For HfTiN2 (P2/m), we search for the share of Ti replaced by Zr that brings the volume per atom to 11.573 Å³, allowing a deviation of 0.060 Å³. All runs use PBEsol in VASP. Only the following settings are available for runs: 0, 33.3, 66.7 and 100 %.

A first calculation at 33.3 % yields 10.796 Å³. This is too low, and one run cannot tell us which way to go. A second run at 100 % gives 11.568 Å³. The value falls within the tolerance, so no further runs are needed. In all, the search took two runs.